Which of 8 crystals that contain tungsten reaches a density of 9.5 g/cm³, within 0.4 g/cm³? To answer this, I computed the density of one candidate at a time with PBE in ABINIT 10.8.3. For all candidates the mean atomic mass is available beforehand. I list it in the following table.

```
candidate,mean atomic mass (u)
WAs2 (P6_3/mmc),111
V2W3N5 (P-6m2),72
NbPtIrW (Pmm2),166
NbWMo2 (P2/m),117
WN2 (P6_3/mmc),71
WP2 (P6_3/mmc),82
NbWSi4 (P4/mmm),65
NbW5 (Cmmm),169
```

Within crystals that contain tungsten, earlier calculations show that the density mostly rises together with the mean atomic mass, such that a higher mean atomic mass means a higher density. The search followed this trend. The search opened with NbWSi4, which yielded 7.6 g/cm³. That is too low. Moving to a higher mean atomic mass, I calculated WP2, whose mean atomic mass is 82 u, and found 8.1 g/cm³. With the result too low, I selected WAs2, which has a higher mean atomic mass of 111 u. It yielded 9.4 g/cm³. The crystal thus meets the criterion, and the search was complete after three runs.